# Search for a target Fermi velocity among crystals of space group P-6m2

This section searches 10 crystals of space group P-6m2 for a crystal with a Fermi velocity of 5.8 ×10⁵ m/s, allowing a deviation of 0.1 ×10⁵ m/s. Calculations with r2SCAN in VASP are carried out for one candidate after another. Structural relaxation was done separately, with PBE, before the properties were calculated.

The following table gives the known mean atomic mass of every candidate.

```
candidate  mean atomic mass (u)
LuGaGe                   105.77
HfNbC2                    73.85
TiNbC2                    41.20
WMoSb2                   130.83
ZnCuO2                    40.23
InAu2Sb                  157.63
LaGaGe                    93.75
LaZnAg                   104.05
TiMoGe2                   72.27
BaPtSb                   151.39
```

Earlier results for crystals of space group P-6m2 show that those with a higher mean atomic mass mostly have a higher Fermi velocity. This guides the choice of candidates.

1. The first calculation is made for LaZnAg and yields 4.5 ×10⁵ m/s.
2. This is too low, so the next candidate should have a higher mean atomic mass: WMoSb2, with 130.83 u. It gives 5.8 ×10⁵ m/s.

This is close enough to the target of 5.8 ×10⁵ m/s, and the search among the crystals ends here.